Task: tune the strain along [1-100] under uniaxial stress until NbMoSe3S (P3m1) has a density of 6.473 g/cm³, within 0.006 g/cm³. All runs are PBE+D3(BJ) in GPAW. The available settings are limited to -1, 0, +1 and +2 %, and the answer must be sought among these.

Run 1 at 0 % gives 6.432 g/cm³.
With the value too low and knowing that stretching a crystal usually lowers its density, we step over to -1 %. That run gives 6.470 g/cm³.
This falls within the tolerance of the target, and the search ends after two runs.